For YSb (rock salt), the share of Y replaced by Sc is varied until the lattice parameter a is 4.3976 Å within 0.0100 Å. All runs use MACE-MPA-0 in MACE. Calculations can be run at 0, 33.3, 66.7 and 100 % only.

A first run at 66.7 % yields 4.2375 Å. Too low. With one run the direction is unknown, so a second run is made at 33.3 %: 4.3140 Å. Going further, to 0 %, gives 4.3976 Å. This meets the target within the tolerance. The search ends after three runs.